**Search over pressure for a target minimum optical phonon frequency of Pt3Sn (Cu3Au type)**

The question is which pressure brings the minimum optical phonon frequency of Pt3Sn (Cu3Au type) to 84.9 cm⁻¹ within 0.6 cm⁻¹. It is answered by runs with MACE-MPA-0 in MACE. Results can be obtained at 0, 2.5, 5 and 7.5 GPa only.

The first run, at 0 GPa, gives 81.5 cm⁻¹.

The first run used a setting at one end of the range. Its value was too low. Only settings on one side remain. The next run uses 5 GPa. It gives 89.1 cm⁻¹.

A linear estimate from the last two runs puts the target at about 2.2 GPa. The closest setting on offer is 2.5 GPa. It gives 85.3 cm⁻¹.

This lies within the tolerance. The search ends after three runs.